Among 13 films with (110) faces that contain oxygen, find one with an ionisation energy of 8.1 eV to within 0.2 eV. Each candidate needs its own PBE calculation in the unnamed code.

We start from known values. Earlier calculations give the mean nearest-neighbour distance listed here for each candidate.

| candidate | crystal structure | film | mean nearest-neighbour distance (Å) |
|---|---|---|---|
| MgZnCd2S2O2(110) | Amm2 | 5.2 Å | 2.088 |
| TiTaO4(110) | I4_1md | 9.5 Å | 1.936 |
| Ga2Ag2S3O(110) | – | 8 Å, O at the surface | 2.168 |
| SiO2(110) | rutile | 6.0 Å | 1.708 |
| NaLaO2(110) | – | 8 Å, La at the surface | 2.298 |
| SiGeO4(110) | C222_1 | 5.1 Å | 1.668 |
| Cu2P2O7(110) | C2/m | 10.4 Å | 1.613 |
| Na5La3Dy2O10(110) | – | 8 Å, Dy at the surface | 2.254 |
| Na5La3Sm2O10(110) | – | 8 Å, Sm at the surface | 2.276 |
| LuVO4(110) | I4_1/amd | 7.5 Å | 1.807 |
| CaO(110) | rock salt | 6.8 Å | 2.242 |
| Ba2ZnMoO6(110) | Fm-3m | 8.7 Å | 2.108 |
| HfSnO4(110) | I4_1/amd | 9.6 Å | 2.000 |

Earlier work on films with (110) faces that contain oxygen helps here. In those crystals, the ionisation energy mostly falls as the mean nearest-neighbour distance rises. So we pick candidates accordingly.

The first candidate is NaLaO2(110). Its ionisation energy comes out at 3.4 eV.

A smaller mean nearest-neighbour distance should bring the value up. So we try SiO2(110), at 1.708 Å. The result is 8.1 eV.

That matches 8.1 eV. The search ends after two runs.